Target: a density of 5.37 g/cm³, within 0.03 g/cm³, for In4AsP3 (P-43m). Setting varied: share of P replaced by Sb. Method: PBE in VASP. The accessible settings are limited to 0, 33.3, 66.7 and 100 %.

At 66.7 %, the first run yields 5.23 g/cm³.

One run cannot show the direction for a value below the target. A run at 33.3 % is added and gives 5.03 g/cm³.

A straight line through the two latest results meets the target near 90 %, so the next run uses 100 % and gives 5.37 g/cm³.

This is within the tolerance, so the search ends.

The complete list of runs, in the sequence they were carried out, is given here.

```
share replaced (%),density (g/cm³)
66.7,5.23
33.3,5.03
100,5.37
```